Screening crystals of space group C2/m by maximum zone-centre phonon frequency without LO shift

This report follows a search among 11 crystals of space group C2/m. The target is a maximum zone-centre phonon frequency without LO shift of 608 cm⁻¹ within 20 cm⁻¹, and we calculate each candidate with MACE-MPA-0+D3(BJ) in MACE 0.3.16. Earlier calculations provide the bulk modulus of each candidate, listed below.

```
candidate,bulk modulus (GPa)
Y2Sc2AlN5,184.9
Ce3TiO8,203.5
RbK5Br6,17.2
SrCa3O4,108.6
ZnCd3Cl8,20.3
ZrHf4Se10,30.5
HfSn2S6,45.9
ScInCu2O4,129.6
Ca2TaBiO6,138.8
LaAlAg2O4,113.1
HfSn2Se6,26.6
```

For crystals of space group C2/m, earlier results show that the maximum zone-centre phonon frequency without LO shift mostly rises with the bulk modulus, with a higher bulk modulus giving a higher maximum zone-centre phonon frequency without LO shift. This steers the search. Our first calculation, for ZrHf4Se10, yields a maximum zone-centre phonon frequency without LO shift of 216 cm⁻¹. The last value lies below the target, so the next candidate needs a higher bulk modulus. We choose Ca2TaBiO6 (138.8 GPa), which gives 737 cm⁻¹. A linear estimate from the last two results suggests a bulk modulus of roughly 112.0 GPa. The closest remaining candidate is LaAlAg2O4, with 113.1 GPa, whose calculation yielded 617 cm⁻¹. With this result the crystal matches 608 cm⁻¹, and the search stops after three runs.